Let's search 11 crystals that contain scandium for one whose mean nearest-neighbour distance comes to 2.6829 Å, within 0.0300 Å, calculating one candidate at a time with PBE in VASP 6.6.1. What we have to start with is the mean atomic mass of each one:

\begin{tabular}{lrr}
\hline
candidate & structure & mean atomic mass (u) \\
\hline
Sc2PN & P4/mmm & 33.7 \\
Sc4Al2InN7 & Cm & 31.9 \\
ScAlB2N4 & Pm & 18.7 \\
ScTaAl2Si2 & C2 & 56.0 \\
LaY2ScO6 & Cm & 45.8 \\
ScZn3B & Pm-3m & 50.4 \\
LuSc2AlO6 & R3 & 38.8 \\
ScFe5 & P6/mmm & 54.0 \\
ScTi2BiO6 & R3 & 44.6 \\
ScInCu2O4 & P-31m & 43.9 \\
Sc2In & P6\_3/mmc & 68.2 \\
\hline
\end{tabular}

Because earlier results for crystals that contain scandium show a higher mean atomic mass mostly paired with a larger mean nearest-neighbour distance, the mean atomic mass guides which candidate to try.

The search opens with Sc2In, with a mean nearest-neighbour distance of 2.9971 Å. That is too high, so a crystal with a lower mean atomic mass comes next: ScTaAl2Si2, with a mean atomic mass of 56.0 u. It gives 2.6946 Å. Here we have it: this crystal is the one we wanted.